Which share of In replaced by Ga gives InTe (I4/mcm) a lattice parameter c of 6.7436 Å? We accept any result within 0.0200 Å. To find out, we run PBE calculations in GPAW 26.7.0. Keep in mind that only a few settings are available. They are 0, 25, 50, 75 and 100 %.

We begin at 75 %. The first run gives 6.9576 Å. The target is lower than this. With only one run, the direction is unknown. So we also calculate at 50 %, which yields 6.9853 Å. The last step went the wrong way. So we move to the other side, to 100 %. It gives 6.7353 Å. This is within the tolerance. So the search stops here. We can also estimate the exact setting. Interpolating between the runs, exactly 6.7436 Å is reached at about 99.1 %.